In-plane stress of In4Se3S (P3m1) versus biaxial strain in the (0001) plane: search for a target value

For In4Se3S (P3m1), the biaxial strain in the (0001) plane giving an in-plane stress of 1.0 GPa (within 0.2 GPa) is determined by PBE+D3(BJ) calculations in VASP. Runs can be made at -2.4, -1.2, +1.2 and +2.4 % and at no other settings.

A first run at +2.4 % gives 1.6 GPa. As the value is too high and more stretching needs more tensile stress, the next run uses +1.2 %. The result is 0.9 GPa. With the target of 1.0 GPa met within tolerance, no further run is needed. The search took two runs. Interpolation between the runs places exactly 1.0 GPa at about +1.37 %.